For Al4GaP5 (I-4), the thickness of a film with (100) faces yielding a minimum direct gap of 1.15 eV to within 0.02 eV is sought. PBEsol calculations with GPAW are used for this purpose. The crystal structures were not relaxed in these calculations but taken from a prior relaxation with PBE. The accessible settings were limited to 4.4, 8.7, 13.1 and 17.4 Å, and no intermediate values were considered.

The first run, at 8.7 Å, gives 0.98 eV.

A value below the target is obtained, so a second point is required to establish the trend. At 4.4 Å, 0.73 eV results.

Since the previous step increased the deviation, a run on the opposite side, at 17.4 Å, is performed and gives 1.15 eV.

The result falls within the tolerance, and the search was terminated at this point.